Search over the share of As replaced by Sb for a target band gap of Al4GaAs3P2 (Imm2)

The share of As replaced by Sb at which the band gap of Al4GaAs3P2 (Imm2) reaches 0.68 eV, within 0.01 eV, is sought by calculations with PBEsol in Quantum ESPRESSO. Calculations are available for 0, 16.7, 66.7, 83.3 and 100 % only.

A first run at 66.7 % gives 0.70 eV. This is too high, and the direction of the required change is not known from one run, so a second run is made at 100 %. It gives 0.57 eV. Between 66.7 % and 100 % the target must be crossed, so 83.3 % is calculated next and gives 0.67 eV. With this, the tolerance is satisfied. In total, three runs were made.